Determination of the pressure at which MgIrAs2 (R3m) attains a specified lattice parameter c

At which pressure does the lattice parameter c of MgIrAs2 (R3m) come to 19.69 Å, to within 0.04 Å? This is answered here by PET-MAD-S 1.6 calculations using UPET 0.3.1. Runs are limited to the following settings: 0, 1.5, 3, 4.5 and 6 GPa.

The search is begun at 0 GPa, where 20.40 Å is found.

Because pressure usually shortens the lattice parameters, a value that is too high indicates on which side the search should continue. Accordingly, 1.5 GPa is tried next, and 20.24 Å is obtained.

A linear estimate from the last two results places the target near 6.7 GPa. The closest setting available is 6 GPa, which yields 19.67 Å.

Agreement with the target within the tolerance is reached, and the search is closed, three runs having been made.